Finding the right biaxial strain in the (001) plane for a chosen in-plane stress in C (diamond)

At which biaxial strain in the (001) plane does the in-plane stress of C (diamond) reach 15.06 GPa, within 2.00 GPa? Calculations with PET-OMat-S in UPET 0.3.1 can answer this. Runs were possible at a fixed set of settings only. These were -1.6, -0.8, +0.8 and +1.6 %.

A first calculation at −0.8 % gives −9.32 GPa. The current value is too low. Here the physics helps, since more stretching needs more tensile stress. The next setting is therefore +0.8 %. It gives 8.31 GPa. A straight line through the last two runs hits the target at about +1.41 %. The nearest available setting is +1.6 %. It gives 16.45 GPa. This is close enough to the target of 15.06 GPa. The search stops after three runs.

For reference, the table shows each run from the search above, in the order they were made.

| strain (%) | in-plane stress (GPa) |
|---|---|
| −0.8 | −9.32 |
| 0.8 | 8.31 |
| 1.6 | 16.45 |